The task here is to find the biaxial strain in the (0001) plane that brings the mean nearest-neighbour distance of MgZnO2 (R-3m) to 2.1425 Å, with a tolerance of 0.0020 Å. The answer comes from calculations with rigid-ion Morse using LAMMPS. Calculations are available only at the following settings: 0, +1.5, +3 and +4.5 %.

A first run at 0 % yields 2.0968 Å. The value so far is too low. Since stretching a crystal usually moves its atoms apart, the next setting should lie on the side this indicates, so we try +3 %. It gives 2.1267 Å. A straight line through the last two runs reaches the target at about +4.6 %. The nearest available setting is +4.5 %, which gives 2.1421 Å. This is within the tolerance of the target, so the search ends here.